We search 8 crystals of space group Pmm2 that contain chlorine for a volume per atom of 39.1 Å³, within 0.3 Å³. One candidate is calculated at a time, with r2SCAN in the unnamed plane-wave code. Known mean atomic mass of each candidate:

| candidate | mean atomic mass (u) |
|---|---|
| Cs2Pb2Br3Cl3 | 102.6 |
| Cs2Pb2IBr2Cl3 | 107.3 |
| Cs2Ba2Br3Cl3 | 88.7 |
| CsRbPb2IBr2Cl3 | 102.6 |
| Cs2Sn2Br3Cl3 | 84.9 |
| Cs2Cd2Br3Cl3 | 83.7 |
| Cs2Ca2Br3Cl3 | 69.2 |
| Rb2Pb2IBr2Cl3 | 97.8 |

The search relies on a rule for crystals of space group Pmm2 that contain chlorine. From earlier results, those with a higher mean atomic mass mostly show a larger volume per atom. We start with Cs2Ca2Br3Cl3. It gives 34.4 Å³. Below the target, so we move to a higher mean atomic mass. Cs2Cd2Br3Cl3 has 83.7 u and gives 31.6 Å³. The result for Cs2Cd2Br3Cl3 moved away from the target, against the rule of thumb. So mean atomic mass is not all that counts. The search goes on. Since the value fell short of the target, the next candidate had a higher mean atomic mass. This was Cs2Pb2Br3Cl3 (102.6 u), which gave 39.3 Å³. This is the one that was looked for. The search stops after three runs.